**Matching a required maximum gap near the Fermi level within a set of point defects in crystals that contain germanium**

The aim is to identify, among 9 point defects in crystals that contain germanium, a crystal whose maximum gap near the Fermi level is 0.509 eV to within 0.040 eV. Candidates are calculated one after another with rev-vdW-DF2 using CP2K.

Values of change in volume per atom from earlier calculations are available for all candidates and are shown here.

```
candidate   crystal structure                      defect  change in volume (%)
Ge3SnTe3Se                 Pm  Ag-doped, cell of 32 atoms                -2.315
Ge3SnSe3S                  Pm                    8.33% Sb                 0.223
Si3Ge5Sn2                  C2  Al-doped, cell of 30 atoms                 0.851
Ge2Sb2Te5               P-3m1                    12.5% Sn                -0.679
SiGe                     Pmma  Sb-doped, cell of 32 atoms                 2.125
GeSiC2                   Amm2  Ga-doped, cell of 32 atoms                -0.034
Si7Ge3                    R3m  Sn-doped, cell of 30 atoms                 1.673
SiGe3O8                  P2/m                    8.33% Al                -0.348
GeSb2Te4                  R3m  Na-doped, cell of 49 atoms                 0.118
```

In earlier results for point defects in crystals that contain germanium, the maximum gap near the Fermi level was mostly smaller when the change in volume per atom was larger. This tendency is used to select among the candidates. The first candidate is Sb-doped SiGe, with a maximum gap near the Fermi level of 0.219 eV. Since the result is below target, Sn-doped Si7Ge3 is chosen for its smaller change in volume per atom of 1.673 %. It gives 0.457 eV. Too low, so the search moves to a smaller change in volume per atom. Al-doped Si3Ge5Sn2, with 0.851 %, gives 0.253 eV. For Al-doped Si3Ge5Sn2, the value departed from the target against expectation, which indicates that the change in volume per atom is not the only relevant factor. Since the result is below target, Ge3SnSe3S with 8.33% Sb is chosen for its smaller change in volume per atom of 0.223 %. It gives 0.523 eV. This value lies within the tolerance, which identifies the crystal sought. The search stops after four runs.